For LaHfNO2 (Pmma) I looked for the pressure that gives a volume per atom of 13.2 Å³, accepting a deviation of up to 0.1 Å³. The calculations were done with r2SCAN in VASP 6.6.1. For this check, calculations are possible at 0, 3, 6, 9 and 12 GPa only, and I cannot add intermediate settings.

The first run, at 0 GPa, gives 14.0 Å³. Status: the value is too high. From physics, pressure lowers the volume per atom. I therefore ran 3 GPa next, which returned 13.8 Å³.

A linear estimate from the last two points puts the target near 12.0 GPa. I ran the closest setting, 12 GPa, and got 13.2 Å³. That meets the target within tolerance. I ended the search after three runs.